Among 17 crystals that contain tin, we seek one with a bulk modulus of 200 GPa within 4 GPa. The calculations use PET-OMat-S as implemented in UPET, one candidate at a time. For each candidate, the volume per atom is known from previous calculations. These values are shown below.

| candidate | volume per atom (Å³) |
|---|---|
| SnC3 (P-4m2) | 10.39 |
| Ni2AuSn (Cmcm) | 14.85 |
| Al2Fe6Si3Sn (P3m1) | 14.16 |
| AgSn3 (P-6m2) | 25.33 |
| MnZnSn2O6 (R3) | 12.27 |
| Li2Ag2Sn2Sb3As (Fmm2) | 27.17 |
| Zn4Si2GeSnN8 (P1) | 11.65 |
| Cu3Pd3Sn2 (R3m) | 15.58 |
| SiSnC (C2/m) | 17.43 |
| Si6Ge5Sn5 (Cm) | 26.01 |
| HfNi2SnO6 (R3) | 11.52 |
| MnCdCu4Sn2S8 (Amm2) | 21.13 |
| Pd3Sn7 (Im-3m) | 23.31 |
| NiPdSn2 (P-3m1) | 19.07 |
| Mg2SiSnN4 (I-4) | 12.52 |
| Si5Ge6Sn (Cm) | 23.09 |
| Zn2Sn2As3P (C2) | 25.51 |

Among crystals that contain tin, those with a larger volume per atom mostly have a lower bulk modulus, according to earlier results. The search uses this trend.

The first candidate is AgSn3. Its bulk modulus comes out as 51 GPa.

The result is too low. We therefore pick a crystal with a smaller volume per atom: HfNi2SnO6, at 11.52 Å³. It gives 160 GPa.

The value lies below the target, so we move to a smaller volume per atom. SnC3 has 10.39 Å³ and gives 200 GPa.

The search is complete after three runs, as this crystal meets the target within the tolerance.